This entry searches 12 crystals of three elements for a Debye temperature of 419.6 K within 10.0 K, calculating one candidate at a time by MACE-MPA-0 in MACE 0.3.16.

For each candidate, the table gives its mean nearest-neighbour distance from earlier calculations.

| candidate | structure | mean nearest-neighbour distance (Å) |
|---|---|---|
| Al4NiPt | I422 | 2.568 |
| AlCoNi | half-Heusler | 2.383 |
| Ga3InN4 | Cm | 1.982 |
| ScAsO4 | I4_1/amd | 1.796 |
| Rb2Pd3Te4 | Fddd | 2.919 |
| Cd2PbS3 | P-3m1 | 2.794 |
| ThCo2As2 | P4/nmm | 2.521 |
| TaNbC | P3m1 | 2.193 |
| Li4I3Br | Pm-3m | 2.968 |
| NiPtRu2 | C2/m | 2.620 |
| TaNiSi | half-Heusler | 2.440 |
| AlGa2Sb3 | P3m1 | 2.683 |

Among crystals of three elements, a larger mean nearest-neighbour distance has mostly gone with a lower Debye temperature in earlier results. I let this guide which candidate to try. ScAsO4 comes first and gives 566.5 K. Too high. I therefore pick TaNbC, whose mean nearest-neighbour distance is larger at 2.193 Å, and obtain 421.1 K. With this result the crystal matches the target, and I stop.